Screening of point defects in crystals that contain potassium for a target defect formation energy

Target: a defect formation energy of 5.4 eV, within 0.3 eV. Candidates: 15 point defects in crystals that contain potassium. Method: r2SCAN in VASP, one candidate per run.

Values of outward shift of the neighbours for each candidate, from earlier calculations, are listed below.

```
candidate,crystal structure,defect,mean outward shift of neighbours (Å)
KHgAs,P6_3/mmc,"K vacancy, cell of 23 atoms",-0.021
K2TaNbO6,Fm-3m,"Nb vacancy, cell of 39 atoms",0.106
KMgScN2,P-4m2,"Mg vacancy, cell of 39 atoms",0.169
K2NaAlF6,Fm-3m,"K vacancy, cell of 39 atoms",0.092
KZn4As3,P4/mmm,"K vacancy, cell of 31 atoms",-0.013
KInS2,R-3m,"In-on-K antisite, cell of 28 atoms",-0.008
K4ZnP2,R-3m,"Zn vacancy, cell of 27 atoms",-1.005
KGa2In2,I4/mmm,"Ga-on-In antisite, cell of 25 atoms",-0.118
KNiPS4,P4_2/mnm,"K vacancy, cell of 27 atoms",-0.002
KNbO3,R3m,"O vacancy, cell of 34 atoms",0.241
K3TaO8,I-42m,"O vacancy (5-fold site), cell of 23 atoms",-0.615
KInTe2,I4/mcm,"In vacancy, cell of 31 atoms",0.288
K2CaC2O6,R-3m,"O vacancy, cell of 32 atoms",-0.296
KH2N,P2_1/m,"H vacancy, cell of 31 atoms",0.135
K2PtC2,P-3m1,"Pt vacancy, cell of 29 atoms",-0.001
```

Earlier results show that defect formation energies of point defects in crystals that contain potassium mostly rise with their outward shifts of the neighbours. The choice of candidates follows this. First run: the K vacancy in KHgAs, with a defect formation energy of 2.5 eV. Below target. Next is the Mg vacancy in KMgScN2, with a larger outward shift of the neighbours (0.169 Å). Result: 4.7 eV. From a straight line through the two most recent results, the target lies at an outward shift of the neighbours of about 0.229 Å. The next run is therefore the O vacancy in KNbO3 (outward shift of the neighbours 0.241 Å), giving 5.3 eV. With this result the target of 5.4 eV is met. This is the crystal sought.